### Screening crystals that contain zinc by their elastic constant C12

We are looking for a crystal among 15 crystals that contain zinc whose elastic constant C12 is 29 GPa to within 4 GPa. The elastic constant C12 is calculated for one candidate after another, using SevenNet-l3i5+D3(BJ) in SevenNet 0.13.0.

For each candidate, the volume per atom is known from previous calculations. These values are collected here.

| candidate | structure | volume per atom (Å³) |
|---|---|---|
| ZnHgTeSe | R3m | 28.70 |
| Zn4CdS5 | R3m | 20.56 |
| ZnPbP2 | I-42d | 23.98 |
| ZrZnO3 | R3c | 11.94 |
| Zn3Cd2Te5 | R3m | 30.80 |
| ZnSnSe2 | R3m | 26.80 |
| ZnHgSeS | R3m | 24.15 |
| Zn2AlAgS4 | I-42m | 20.19 |
| ZnGaTlO4 | R3m | 12.57 |
| HfZn2PbO6 | R3 | 12.08 |
| Mg4ZnO5 | R-3m | 9.44 |
| ZnHgSe2 | P6_3mc | 26.02 |
| ZnSnO2 | P4/nmm | 15.01 |
| Zn2PCl | P3m1 | 22.53 |
| ZnS | wurtzite | 19.52 |

Among crystals that contain zinc, earlier results show that the elastic constant C12 is mostly lower when the volume per atom is larger. This guided which candidate we tried. Our first choice is Zn2PCl, with a calculated elastic constant C12 of 45 GPa. That is too high. The next candidate should have a larger volume per atom, so we choose ZnHgSeS, with 24.15 Å³, and obtain 43 GPa. We need to bring the value down, so the next crystal should have a larger volume per atom. We pick ZnSnSe2 (26.80 Å³) and get 27 GPa. This is the crystal we were looking for, so the search ends here after three runs.